Calculations with r2SCAN in VASP were run on 14 crystals that contain germanium, one at a time, to find one whose minimum direct gap reached 4.1 eV within 0.1 eV. Before these runs, the structures had been relaxed using PBEsol.

Listed below is the mean atomic mass of each candidate, known in advance.

```
candidate            mean atomic mass (u)
HfSi5Ge6 (P3m1)                      62.9
GeO2 (Pbcn)                          34.9
Ge2Bi2Te3Se2 (Cm)                   122.7
Ge3Sn3N8 (R-3m)                      49.0
Ge3Sn3N8 (R3)                        49.0
Si3Ge (Pm)                           39.2
WGe3O8 (C2)                          44.1
MgGeN2 (Pna2_1)                      31.2
Si3Ge (Fmm2)                         39.2
Li2Ge2O5 (Ccc2)                      26.6
Sc2GeTe2Se2 (I-4m2)                  82.2
Sc2GeTe3Se (Imm2)                    89.2
SiGe7 (C2/m)                         67.1
CaSc2Ge2 (P4mm)                      55.0
```

Among crystals that contain germanium, a higher mean atomic mass had mostly gone with a smaller minimum direct gap in earlier results. The search was steered by this. The first crystal calculated was HfSi5Ge6, with a result of 0.7 eV. To bring the value up toward the target, a lower mean atomic mass was tried: MgGeN2, at 31.2 u, which gave 3.4 eV. Result too low. Moved to a lower mean atomic mass with Li2Ge2O5 (26.6 u): 4.1 eV. The value fell within the tolerance, so the search ended with this crystal.